Screening crystals that contain boron for a target formation energy

Among 14 crystals that contain boron, the workflow seeks one with a formation energy within 0.0300 eV/atom of -0.4477 eV/atom, calculating the formation energy with PET-OMAD-S in UPET for one candidate at a time. Each candidate's volume per atom, as obtained in earlier calculations, is given here.

| candidate | structure | volume per atom (Å³) |
|---|---|---|
| InB3Sb4 | R3m | 21.22 |
| LuYIr6B4 | P6/mmm | 13.14 |
| Ti6Ga2B | P-62m | 14.88 |
| InBP2 | R3m | 17.75 |
| GaBSbN3 | P3m1 | 10.96 |
| Ta3B2C | Amm2 | 11.82 |
| In5BN6 | P3m1 | 14.03 |
| AlBSbP | P3m1 | 19.19 |
| Al2BAsN2 | I-4m2 | 11.75 |
| GaB2As3 | P3m1 | 16.36 |
| Al3B3P2N4 | Cm | 12.42 |
| In4B2AsP5 | Pm | 20.29 |
| GaBSb2 | P-4m2 | 22.72 |
| AlGa2BAs4 | P3m1 | 20.43 |

Earlier results for crystals that contain boron indicate that those with a larger volume per atom mostly have a higher formation energy, and the search uses this.

InB3Sb4 comes first and gives 0.3832 eV/atom. Next, with a smaller volume per atom: Al2BAsN2 (11.75 Å³), giving -0.4647 eV/atom. This crystal is the one sought, and the search ends.